The question is which of 10 crystals that contain titanium reaches a density of states near the Fermi level of 0.406 states/eV per atom, give or take 0.010 states/eV per atom. Each candidate gets its own PBEsol calculation in the unnamed plane-wave code.

From earlier calculations we already know the volume per atom for every candidate. The table lists them.

| candidate | structure | volume per atom (Å³) |
|---|---|---|
| Ti4CN3 | I4/mmm | 9.43 |
| TiMo3N4 | P-6m2 | 9.71 |
| Zr2TiNbN4 | P4/mmm | 10.91 |
| Ti2AlMo | Heusler | 15.54 |
| Ti2InGe | P6_3/mmc | 18.84 |
| TiNbN2 | Pmm2 | 10.09 |
| Ti3Al2MoN2 | P3m1 | 12.84 |
| HfTi2N3 | P-3m1 | 10.03 |
| Ti2SnC | P6_3/mmc | 14.55 |
| ZrHf2TiN4 | I4/mmm | 11.05 |

In crystals that contain titanium, the trend from earlier results is that the density of states near the Fermi level is mostly higher where the volume per atom is larger. We'll let that guide the choice.

The first candidate is Ti2AlMo, which gives 0.708 states/eV per atom. Too high. Next is Ti4CN3, whose volume per atom is smaller at 9.43 Å³, and it gives 0.342 states/eV per atom. Since the result is below the target, we pick Zr2TiNbN4 with its larger volume per atom of 10.91 Å³. That gives 0.400 states/eV per atom. That's within the tolerance of the target, so we have found our crystal.